Among 8 crystals that contain magnesium, I search for a band gap of 2.2 eV within 0.2 eV, using HSE06@PBE in GPAW for one candidate after another. The geometries used here had been relaxed with PBE in advance.

The table gives the known mean atomic mass of each candidate.

```
candidate     structure  mean atomic mass (u)
MgF2           fluorite                 20.77
MgSnPb4Se2S4         Pm                104.83
MgCd2Te3         P6_3mc                105.32
Mg2SeS              R3m                 39.91
Mg2ZrHfO6        P4/mmm                 41.43
MgSiO3             C2/m                 20.08
Mg4SiGe            R-3m                 32.99
MgZn5Se6             Cm                 68.75
```

Among crystals that contain magnesium, those with a higher mean atomic mass have mostly shown a smaller band gap in earlier results. I relied on this when selecting candidates.

The first candidate is MgF2, with a band gap of 8.3 eV. That is too high, so I take a crystal with a higher mean atomic mass next: MgSnPb4Se2S4, with 104.83 u. It gives 0.5 eV. Since the value is below the target, I choose MgZn5Se6, whose mean atomic mass is lower at 68.75 u. Its result is 2.3 eV. It matches the target of 2.2 eV, so the search ends with this crystal.